### A crystal with the wanted band gap among crystals that contain scandium

Goal: among 9 crystals that contain scandium, find one with a band gap of 1.316 eV (tolerance 0.200 eV). Each candidate is calculated separately in the unnamed code at the LDA level. Earlier calculations give the mean nearest-neighbour distance of each candidate:

```
candidate	structure	mean nearest-neighbour distance (Å)
ScAlN2	P3m1	1.92
ScAl2GaO6	R3	1.88
Sc3BiTe5Se	Cm	2.78
ScTiN2	P4/mmm	2.14
LuSc2BiO6	P4/mmm	2.12
Sc6C5N	C2/m	2.24
Sc2SeS2	I-4m2	2.48
YSc3O6	R3	2.05
ScTaO4	Pc	1.98
```

Earlier results for crystals that contain scandium show that those with a larger mean nearest-neighbour distance mostly have a smaller band gap. This guides the choice. Beginning with Sc6C5N gives 0.000 eV. The result lies below the target. The next candidate therefore has a smaller mean nearest-neighbour distance: ScTaO4, at 1.98 Å, which gives 2.998 eV. A straight line through the last two results puts the target at a mean nearest-neighbour distance of about 2.13 Å. Nearest among those left is LuSc2BiO6 (2.12 Å), which gives 1.305 eV. Done after three runs. LuSc2BiO6 gives 1.305 eV, close enough to 1.316 eV.